It is asked at which pressure the lattice parameter a of Al2In (I4/mmm) reaches 2.913 Å, within 0.007 Å. The question is answered by calculations with LDA in SIESTA. The settings open to calculation are restricted to 0, 4, 8 and 12 GPa.

A first calculation is made at 0 GPa, giving 3.012 Å. Because the current result is too high and pressure usually shortens the lattice parameters, the search proceeds to 4 GPa. The value found there is 2.953 Å. A straight line drawn through the last two points meets the target at about 6.7 GPa. The next run is carried out at the nearest available setting, 8 GPa, with the result 2.909 Å. The target is thus met at 8 GPa, with 2.909 Å, after three runs.

For reference, the runs are summarised below in the sequence in which they were made.

```
pressure (GPa)	a (Å)
0	3.012
4	2.953
8	2.909
```